### Adjusting biaxial strain in the (100) plane to reach a chosen mean nearest-neighbour distance in MnCdSe2 (Cm)

The mean nearest-neighbour distance of MnCdSe2 (Cm) should come to 2.5343 Å (tolerance 0.0009 Å). The biaxial strain in the (100) plane is varied, and each setting is calculated with PBEsol in GPAW 26.7.0. We can set up runs at 0, +1, +2 and +3 % and at no other setting.

Beginning with 0 %, the value comes out at 2.5164 Å. So far the value is too low. Known from physics: stretching a crystal usually moves its atoms apart. Next run uses +1 % and gives 2.5227 Å.

A straight line through the last two runs reaches the target at about +2.8 %. The nearest available setting is +3 %, which gives 2.5341 Å. This meets the target of 2.5343 Å. Search ends.